At which biaxial strain in the (0001) plane does the density of ScAgO2 (P6_3/mmc) reach 5.75 g/cm³, within 0.01 g/cm³? This section answers the question with PET-OMAD-S calculations in UPET 0.3.1. Keep in mind that the settings are fixed in advance. Only -1, -0.5, 0, +0.5 and +1 % can be used.

The first run, at 0 %, gives 5.67 g/cm³. At this point the value is too low. It is known that stretching a crystal usually lowers its density, so the search moves to -0.5 %. The result there is 5.71 g/cm³.

Following a straight line through the last two points, the target should lie near -1.00 %. So the next run is at -1 %, the closest setting, and gives 5.75 g/cm³. This meets the tolerance, and the search finishes.